Finding the biaxial strain in the (111) plane that gives Pd3Sn (Cu3Au type) a target reflectance at 589 nm

For Pd3Sn (Cu3Au type), we look for the biaxial strain in the (111) plane at which the reflectance at 589 nm comes to 68.99 % within 0.08 %. All runs use PBEsol and are done in VASP 6.6.1. Runs can be done at -3, -1.5, 0, +1.5 and +3 %, but not at any setting in between or beyond.

A first calculation at +1.5 % yields 68.77 %. We are below the target, and with only one run we cannot say which way to go. Trying −1.5 % gives 67.79 %.

That moved away from the target, so we turn around and try +3 %, which gives 69.00 %. This result is close enough, so no further runs are needed.